# Finding the biaxial strain in the (0001) plane that gives FeNi (R-3m) a target density

Using PBE in VASP 6.6.1, I searched for the biaxial strain in the (0001) plane that gives FeNi (R-3m) a density of 8.273 g/cm³, within 0.009 g/cm³. I can give results for 0, +0.5, +1 and +1.5 % only, since these are the settings at which runs are possible.

At 0 %, the first result is 8.392 g/cm³.

Because stretching a crystal usually lowers its density and the current value is too high, the next setting to try is +1 %. It gives 8.271 g/cm³. This falls within the tolerance, so I ended the search.